Calculations with LDA, carried out in CP2K for one candidate after another, are used to find which of 9 crystals of space group C2/m has a Fermi velocity of 7.2 ×10⁵ m/s within 0.3 ×10⁵ m/s.

Each candidate's mean atomic mass is known beforehand and appears in the table below.

| candidate | mean atomic mass (u) |
|---|---|
| GaInSbAs | 95.3 |
| GaInSbP | 84.3 |
| NaNiO2 | 28.4 |
| InAs | 94.9 |
| InSb | 118.3 |
| ZnAg3 | 97.2 |
| MnFe3 | 55.6 |
| Al3Cu | 36.1 |
| Al3Ni | 34.9 |

For crystals of space group C2/m, earlier results link a higher mean atomic mass to a higher Fermi velocity in most cases. The choice of the next candidate follows this rule.

1. Calculated first, MnFe3 has a Fermi velocity of 3.0 ×10⁵ m/s.
2. Below the target as it is, this result calls for a crystal with a higher mean atomic mass. The choice falls on InAs, with 94.9 u, which gives 10.8 ×10⁵ m/s.
3. A straight line through the last two results puts the target at a mean atomic mass of about 76.8 u. Of the crystals left, GaInSbP comes nearest, at 84.3 u, and gives 10.6 ×10⁵ m/s.

No further candidate remains whose mean atomic mass lies between 55.6 u and 84.3 u, the range in which the results so far and the rule of the search locate a crystal with 7.2 ×10⁵ m/s. The best approach to it was made by GaInSbP, at 10.6 ×10⁵ m/s, and the search is concluded.